**Reaching a target volume per atom in SrFePt (Imma) by adjusting the strain along [100] under uniaxial stress**

We want to find the strain along [100] under uniaxial stress at which SrFePt (Imma) has a volume per atom of 18.42 Å³, give or take 0.01 Å³. To find it, we run PBEsol calculations in VASP. The available settings are limited to -2.4, -1.2, 0, +1.2 and +2.4 %.

Our first try is at 0 %, which gives 18.57 Å³.

Our current value is too high, and stretching a crystal usually gives it more volume. The search therefore moves to -2.4 %, which gives 18.42 Å³.

This is close enough to the target, and no further runs are needed.